**Search for the strain along [001] under uniaxial stress that yields a specified mean nearest-neighbour distance in ZrHfV2Si2Ge2 (Pmm2)**

The question addressed here is which strain along [001] under uniaxial stress yields a mean nearest-neighbour distance of 2.629 Å for ZrHfV2Si2Ge2 (Pmm2), within 0.001 Å. It is answered by PBEsol calculations in VASP. Runs can be carried out at -2.25, -1.5, -0.75 and 0 % and at no other settings.

At 0 %, a value of 2.623 Å is obtained. Since the value at the extreme setting used first was too low, the search was continued on the only remaining side, with −0.75 %. A value of 2.626 Å was obtained. A straight line through the last two results reaches the target at about −1.50 %. The nearest available setting, −1.5 %, gives 2.629 Å. Since the deviation from 2.629 Å is within the tolerance, this setting was accepted and the search was terminated after three runs.